### The pressure at which Si3Ge2PbC2 (P3m1) attains a chosen lattice parameter c

Using CP2K with LDA, we looked for the pressure at which Si3Ge2PbC2 (P3m1) attains a lattice parameter c of 14.76 Å, accepting results within 0.02 Å. Runs are available at 0, 2, 4 and 6 GPa and at no other settings.

Beginning at 4 GPa, we find 14.50 Å. The value so far is too low. Since pressure usually shortens the lattice parameters, the next run moved to 0 GPa, which gave 14.75 Å. This is close enough to 14.76 Å to satisfy the tolerance, and the search stops at this point.